### Finding the share of Se replaced by S that gives CdPb3Te2Se2 (R-3m) a set density

The density of CdPb3Te2Se2 (R-3m) depends on the share of Se replaced by S. We look for the setting that gives 7.858 g/cm³, within 0.010 g/cm³. Each run uses PET-OMAD-S in UPET 0.3.1. We can run the calculation only at 0, 33.3, 50, 83.3 and 100 %.

At 83.3 % the calculation gives 7.911 g/cm³. This is above the target. We do not yet know the direction, so a second run at 33.3 % follows. It yields 8.059 g/cm³. The value moves away from the target. We go the other way, to 100 %. The result is 7.858 g/cm³. That is close enough to 7.858 g/cm³, and we stop here after three runs.